Sought: a crystal among 8 crystals of space group Cm with an estimated Vickers hardness of 4.1 GPa, to within 0.1 GPa. Calculations use SevenNet-0+D3(BJ) in SevenNet, one candidate after another.

Earlier calculations supply the formation energy for all candidates, which are listed here.

```
candidate    formation energy (eV/atom)
AlIn6As6P                       -0.2078
Al2In4AsPN4                     -0.1864
Al2GaB3N6                       -0.9573
Al4SbAs3                        -0.3396
AlIn2AsN2                       -0.1645
GaIn4Sb3As2                     -0.0926
AlIn2PN2                        -0.2259
AlGaInP3                        -0.3884
```

Earlier results for crystals of space group Cm link formation energy and estimated Vickers hardness: where the formation energy is higher, the estimated Vickers hardness is mostly lower. This rule guides the search.

The first candidate is AlGaInP3, and its estimated Vickers hardness comes out as 4.5 GPa. That lies above the target. Choosing a higher formation energy leads to Al4SbAs3, at -0.3396 eV/atom, which gives 4.1 GPa. Its result matches the target of 4.1 GPa within the tolerance, and the search stops after two runs.